The question addressed here is at which biaxial strain in the (001) plane the mean nearest-neighbour distance of Ba3Ge2B6O16 (P-1) reaches 1.5968 Å, within 0.0007 Å, and calculations with UPET at the PET-OMAD-S level are used to answer it. Calculations are available only at -2, -1, 0, +1 and +2 %, so the answer has to be drawn from these settings.

A calculation at 0 % provides the starting value of 1.5982 Å. The result so far was too high, and since stretching a crystal usually moves its atoms apart, the next run used -1 %, which gave 1.5946 Å. The target of 1.5968 Å falls between the results for -1 % and 0 %, two neighbouring settings, and since neither is within the tolerance, the search concluded without a match. The closest result is that of 0 %, at 1.5982 Å, while a straight line between the two points meets the target at about -0.4 %.